Search over 12 lanthanum-doped crystals for a change in volume per atom of 4.238 %, to within 0.200 %. Calculations: PET-OMat-S in UPET, one crystal at a time. Earlier calculations already give the distance to the site's neighbours of every candidate. Listed below.

| candidate | crystal structure | defect | mean distance to neighbours (Å) |
|---|---|---|---|
| Ba2ZrPbO6 | Fm-3m | La-doped, cell of 40 atoms | 2.90 |
| YNi2B2C | I4/mmm | La-doped, cell of 30 atoms | 2.61 |
| YCuO2 | R-3m | La-doped, cell of 28 atoms | 2.42 |
| BaSrTiSnO6 | F-43m | La-doped, cell of 40 atoms | 2.82 |
| GdCo5 | P6/mmm | La-doped, cell of 36 atoms | 3.10 |
| Pa3Sb4 | I-43d | La-doped, cell of 28 atoms | 3.25 |
| BaCuRuAs2 | I-4m2 | La-doped, cell of 25 atoms | 3.35 |
| ThB6 | Pm-3m | La-doped, cell of 28 atoms | 3.03 |
| MgZnCd2O4 | P3m1 | La-doped, cell of 32 atoms | 2.28 |
| ScNbO4 | P2/c | La-doped, cell of 24 atoms | 2.39 |
| ScBiO3 | R3c | La-doped, cell of 30 atoms | 2.40 |
| ZrHf2TiO8 | I-4 | La-doped, cell of 48 atoms | 2.35 |

Past results for lanthanum-doped crystals: where the distance to the site's neighbours is larger, the change in volume per atom is mostly smaller. Choosing candidates on that basis. Started with La-doped Ba2ZrPbO6. Its change in volume per atom comes out at -0.617 %. Since the last result is too low, tried La-doped MgZnCd2O4 (a smaller distance to the site's neighbours, 2.28 Å) and got 4.199 %. This crystal meets the target of 4.238 %. Search ended after two runs.